### Finding the share of S replaced by Se at which MoS2 (P6_3/mmc) reached a chosen lattice parameter a

Our goal was a lattice parameter a of 3.301 Å, within 0.007 Å, for MoS2 (P6_3/mmc). The question was which share of S replaced by Se gave this, and we found out by calculation with rev-vdW-DF2 in VASP 6.6.1. We could only run calculations at 0, 25, 50, 75 and 100 %, so we limited the search to these settings.

We started at 50 % and got 3.234 Å.
We were below the target and did not yet know the direction, so we tested 0 %. The result was 3.167 Å.
A linear estimate from the last two runs put the target near 100 %. We used 100 %, the closest setting we could take, and obtained 3.303 Å.
This was within the tolerance, so the search stopped here.